### Finding the share of Ga replaced by Al that gives GaBN2 (R3m) the wanted electronic permittivity

The aim here is to find the share of Ga replaced by Al at which GaBN2 (R3m) has an electronic permittivity of 4.881, within 0.030. The calculations use PBEsol in VASP. Keep in mind that results exist only at 0, 33.3, 66.7 and 100 %.

The first run, at 66.7 %, gives 5.074. Too high so far. To see which way the value moves, we add a run at 33.3 %, which gives 5.261. This step took the value further from the target, so the next run is at 100 %, on the opposite side. The result is 4.884. It is within the tolerance, so the search is done after three runs.